Here the question is which of 11 crystals that contain silicon reaches a density of 8.127 g/cm³, within 0.300 g/cm³. The candidates are calculated with r2SCAN in the unnamed code, one at a time.

For each candidate we already know the mean atomic mass, as the following table shows.

| candidate | structure | mean atomic mass (u) |
|---|---|---|
| HfWSiC | Pmmm | 100.6 |
| ZnAg2SiSe2S2 | C2 | 66.4 |
| SrSi2 | P4_132 | 47.9 |
| Ti3SiCN3 | P4mm | 28.2 |
| KAgSiO3 | C2/c | 37.2 |
| HfSi2 | Fddd | 78.2 |
| TiTa2Si6 | C222 | 64.3 |
| TaWSi2 | P-6m2 | 105.2 |
| La2Ti3AuSi4 | P-4m2 | 73.1 |
| Zr2Si3GeO12 | P2 | 29.5 |
| NbMoSi4 | C2/m | 50.2 |

Since earlier results for crystals that contain silicon show that a higher mean atomic mass mostly goes with a higher density, we can use the mean atomic mass to guide the choice.

The search starts with SrSi2, which gives 3.416 g/cm³. Below the target: a higher mean atomic mass is needed, and HfWSiC, at 100.6 u, gives 11.626 g/cm³. A straight line through the last two results puts the target at a mean atomic mass of about 78.1 u. Of the remaining candidates, HfSi2 comes nearest, with 78.2 u, and gives 8.134 g/cm³. Since the result lies within the tolerance of the target, this is the crystal we were searching for.